### Finding the share of As replaced by Sb at which TaAsO4 (Pnna) reaches a set formation energy

Aim of these runs: find the share of As replaced by Sb at which the formation energy of TaAsO4 (Pnna) comes to -2.296 eV/atom within 0.006 eV/atom. Method: MACE-MPA-0, program: MACE. The settings available to me are 0, 25, 50, 75 and 100 %, and no others.

Starting point: 50 %, giving -2.362 eV/atom. Too low. With a single run I cannot tell the direction, so I make a second run at 0 %, which gives -2.300 eV/atom. Close enough to -2.296 eV/atom. I stop the search after two runs.